### Ba2ZrTiO6 (P4/mmm): strain along [100] under uniaxial stress needed for a given uniaxial stress

Target: uniaxial stress of 2.879 GPa for Ba2ZrTiO6 (P4/mmm), within 0.500 GPa. Setting to vary: strain along [100] under uniaxial stress. Calculations with rigid-ion Morse in LAMMPS 22 Jul 2025. We can compute at -2, -1, +1 and +2 % and at no other settings.

Run 1, at +2 %, gives 4.971 GPa. The result is too high. From physics, more stretching needs more tensile stress. So the search goes to -1 %. It gives -2.691 GPa. By a straight line through the last two points, the target lies at about +1.2 %. The run at +1 %, the closest setting available, gives 2.536 GPa. Result at +1 % is 2.536 GPa. That meets 2.879 GPa. Stopping here.